**The share of Ti replaced by Hf required for a chosen volume per atom in Ti3CrN4 (P4/mmm)**

The volume per atom of Ti3CrN4 (P4/mmm) depends on the share of Ti replaced by Hf. We seek the setting that gives 10.3 Å³, within 0.1 Å³, using calculations with PET-OMat-S in UPET. Runs may be carried out at 0, 16.7, 50, 83.3 and 100 %, and at no other settings.

At 83.3 %, the initial run gives 10.9 Å³. The value exceeds the target, but one run does not tell us which way to proceed. We therefore try 100 %, which gives 11.1 Å³. The value has moved the wrong way, so the next setting, 50 %, lies on the other side. It gives 10.4 Å³. This value is close enough to 10.3 Å³, and the search is complete after three runs.